Task: find the pressure at which CrSi2 (P6_222) has a mean nearest-neighbour distance of 2.4457 Å (tolerance 0.0008 Å). Calculations are run with r2SCAN in GPAW. Only the settings 0, 1.5, 3 and 4.5 GPa are available for calculation.

At 0 GPa, 2.4565 Å is obtained.
Result so far: too high. It is known that pressure usually brings the atoms closer together. Accordingly, 3 GPa was run next and gave 2.4461 Å.
This falls within the tolerance, so no further settings were tried.